To find which of 15 crystals that contain selenium reaches a minimum direct gap of 1.5 eV within 0.1 eV, we ran HSE06@PBE calculations in GPAW 26.7.0, one candidate at a time. The crystal structures had been relaxed with PBEsol before these calculations.

The table below gives the known mean atomic mass of each candidate.

| candidate | mean atomic mass (u) |
|---|---|
| GaBSeO2 (Ima2) | 38 |
| Zr3HfSe8 (P-43m) | 90 |
| Pb8Te4Se3S (C2/m) | 152 |
| BeSe (zinc blende) | 44 |
| SiSe2 (C2) | 62 |
| CsKSe (half-Heusler) | 84 |
| Zn3PbTe2Se2 (Cm) | 102 |
| ZnAl2Se4 (spinel) | 62 |
| MgZn2Se3 (I-4m2) | 65 |
| Zn2SeS (R3m) | 60 |
| Zn4TeSeS2 (P-4m2) | 67 |
| Y2HSe2I (Pmm2) | 77 |
| GaInHgSe4 (Aem2) | 100 |
| MgInSe2I (P2/m) | 85 |
| Zn6Te5Se (C2) | 92 |

The choice followed earlier results for crystals that contain selenium, in which a higher mean atomic mass was mostly accompanied by a smaller minimum direct gap.

For GaInHgSe4, the first candidate, the result was 1.1 eV. Too low. The next candidate, Zr3HfSe8, had a lower mean atomic mass of 90 u and came out at 1.5 eV. This was the crystal we were looking for, so the search ended after two runs.